Finding a target minimum direct gap among sheets that contain selenium

LDA calculations in VASP 6.6.1 are used to find, among 12 sheets that contain selenium, one with a minimum direct gap of 0.88 eV. A result within 0.03 eV counts as a match. Candidates are calculated one by one.

For each candidate, the mean nearest-neighbour distance is known from earlier calculations. The values follow.

| candidate | form | mean nearest-neighbour distance (Å) |
|---|---|---|
| PtSnSe4 | 2 layers | 2.5327 |
| PtTeSe | single layer | 2.5671 |
| Ga4TeSe2S | single layer | 2.4066 |
| Sn3TeSeS4 | single layer | 2.6039 |
| Sn3Se2S4 | 2 layers | 2.5861 |
| WMo3Se4S4 | single layer | 2.4241 |
| Ga2TeSe | 2 layers | 2.4738 |
| WMoSeS3 | 2 layers | 2.4031 |
| Bi2Te2Se | parallel, Te over Se | 2.9927 |
| GaIn3Te2Se2 | 2 layers | 2.6137 |
| Zr2HfSe6 | single layer | 2.6410 |
| PbSb2Te2Se2 | single layer | 2.9185 |

Earlier results for sheets that contain selenium show that a larger mean nearest-neighbour distance mostly goes with a smaller minimum direct gap. This guides the choice of candidates. PbSb2Te2Se2 is calculated first. It gives 0.22 eV. The value falls short. Moving to a smaller mean nearest-neighbour distance, the next candidate is GaIn3Te2Se2 (2.6137 Å). It gives 0.89 eV. This crystal is the match. The search took two runs.